We now ask at which biaxial strain in its plane the work function of NbSe2 (single layer) reaches 5.751 eV, to within 0.005 eV, and we answer this with calculations using r2SCAN in GPAW 26.7.0. We should keep in mind that runs are possible only at -1.5, -0.75, 0, +0.75 and +1.5 %.

We begin at 0 %, where the calculation yields 5.710 eV. Since the result is too low and one point does not reveal the direction, we try -1.5 % next and obtain 5.660 eV. A straight line through the last two runs reaches the target at about +1.23 %. The nearest available setting is +1.5 %, which gives 5.753 eV. This meets the target of 5.751 eV within the tolerance, which brings the search to an end.